## A target band gap among crystals of space group R-3c

The question is which of 12 crystals of space group R-3c has a band gap of 7.216 eV, within 0.300 eV. The band gap is calculated one candidate at a time with HSE06 in VASP. Structural relaxation was done separately, using r2SCAN.

For every candidate, the mean atomic mass is known in advance. It is listed below.

| candidate | mean atomic mass (u) |
|---|---|
| CaCO3 | 20.0 |
| FeBO3 | 22.9 |
| ScNiO3 | 30.3 |
| LaCrSe3 | 85.6 |
| LaYO3 | 55.2 |
| GaBO3 | 25.7 |
| Y2Se3 | 82.9 |
| In2O3 | 55.5 |
| CdCO3 | 34.5 |
| LaGaO3 | 51.3 |
| TeS3 | 55.9 |
| LuBO3 | 46.8 |

Within crystals of space group R-3c, the mean atomic masses and band gaps from earlier results mostly move in opposite directions. A higher mean atomic mass thus points to a smaller band gap. This guides which candidate is tried next.

1. The calculation for GaBO3 comes first. It yields 6.226 eV.
2. The target is higher than this result. A candidate with a lower mean atomic mass is therefore chosen. CaCO3, at 20.0 u, gives 7.105 eV.

The tolerance is met by this crystal. The search took two runs in total.